The aim is to find, among 13 crystals that contain cadmium, one with a longitudinal speed of sound of 3.605 km/s within 0.060 km/s. Candidates are calculated one after the other with PET-OMat-S+D3(BJ) in UPET.

The table below lists the mean nearest-neighbour distance of each candidate from earlier calculations.

| candidate | structure | mean nearest-neighbour distance (Å) |
|---|---|---|
| Cd6Te5Se | P31m | 2.75 |
| Mg2CdHgSeS3 | Amm2 | 2.49 |
| Cd6Te2SeS3 | P31m | 2.60 |
| MgCd6Hg5Te6S6 | P31m | 2.63 |
| Cd2HgTe3 | P3m1 | 2.83 |
| BeCd2Te2Se | P3m1 | 2.52 |
| CdTe | wurtzite | 2.82 |
| Cd5HgSeS5 | Cm | 2.55 |
| Cd3PbSe4 | Cm | 2.68 |
| MgCdHg2SeS3 | Pm | 2.51 |
| Zn4Be2Cd3Hg3S12 | Cm | 2.32 |
| Cd4TeSeS2 | I-4 | 2.59 |
| Cd2GeSnP4 | P1 | 2.40 |

Since earlier results for crystals that contain cadmium mostly pair a larger mean nearest-neighbour distance with a lower longitudinal speed of sound, the candidates are chosen accordingly.

The first candidate is Mg2CdHgSeS3, with a longitudinal speed of sound of 4.103 km/s.

The value is too high, so we turn to MgCd6Hg5Te6S6, whose mean nearest-neighbour distance is larger at 2.63 Å. Its result is 3.177 km/s.

Below the target, the search moves to a smaller mean nearest-neighbour distance and takes BeCd2Te2Se (2.52 Å). This gives 3.499 km/s.

From a straight line through the two latest results, the target corresponds to a mean nearest-neighbour distance of roughly 2.48 Å. Among the remaining crystals, MgCdHg2SeS3 (2.51 Å) is closest. Its result is 3.616 km/s.

With a result inside the tolerance, this is the crystal sought, found after four runs.